I sought, among 12 crystals that contain phosphorus, a crystal with a shear modulus of 49.7 GPa within 1.0 GPa. The shear modulus was computed with PBE in VASP, one candidate at a time.

The following table summarises the mean nearest-neighbour distance of each candidate, taken from calculations carried out earlier.

| candidate | mean nearest-neighbour distance (Å) |
|---|---|
| FePCl (Pmn2_1) | 2.230 |
| Ga3In3AsP5 (P3m1) | 2.461 |
| Al8AsP7 (Cm) | 2.388 |
| Si3P4 (P6_3) | 2.253 |
| Pd8PI (P-4) | 2.409 |
| Sr2Li2AsP (Pmm2) | 2.752 |
| Al2In2SbAs2P (Pm) | 2.514 |
| AlGaSbP (R3m) | 2.469 |
| AlGa2P3 (I-4m2) | 2.382 |
| Ca6BiPCl6 (P4/mmm) | 2.869 |
| RbScPBr (R3m) | 2.890 |
| GaP (R-3m) | 2.309 |

Among crystals that contain phosphorus, a larger mean nearest-neighbour distance has mostly gone together with a lower shear modulus in earlier results, and I let this guide my choice.

I began with AlGaSbP, for which the shear modulus comes out as 36.9 GPa. Since the value falls short of the target, the next candidate should have a smaller mean nearest-neighbour distance. I chose FePCl (2.230 Å) and obtained 57.2 GPa. From the last two results, a linear estimate gives a mean nearest-neighbour distance of about 2.318 Å for the target. The candidate left with the closest mean nearest-neighbour distance is GaP (2.309 Å), and it gives 50.0 GPa. That matches the target of 49.7 GPa, and the search among the crystals is complete.